### The pressure at which K2TiCoO4 (Pmm2) has the wanted density

Goal: find the pressure at which K2TiCoO4 (Pmm2) has a density of 4.785 g/cm³ (±0.020 g/cm³). All runs used PBEsol in VASP. Runs are only available at 0, 4, 8 and 12 GPa.

Starting at 0 GPa: 4.356 g/cm³.

So far the result is too low. Because pressure raises the density, the setting moves to 4 GPa, which gives 4.525 g/cm³.

Drawing a straight line through the last two results gives about 10.2 GPa. At 12 GPa, the closest setting, the result is 4.795 g/cm³.

That is close enough, so the search stops after three runs.